We look for the biaxial strain in the (10-10) plane at which Sc2Ge2Te5 (P-3m1) has a minimum direct gap of 0.812 eV, within 0.004 eV. All runs use rev-vdW-DF2 in VASP 6.6.1. Calculations can be run at -1.6, -0.8, 0, +0.8 and +1.6 % and at no other settings.

Starting at 0 % gives 0.781 eV.

The value is too low, but a single run cannot tell which way to move. At +1.6 % we get 0.813 eV.

That lies within tolerance of the target of 0.812 eV. The search ends after two runs.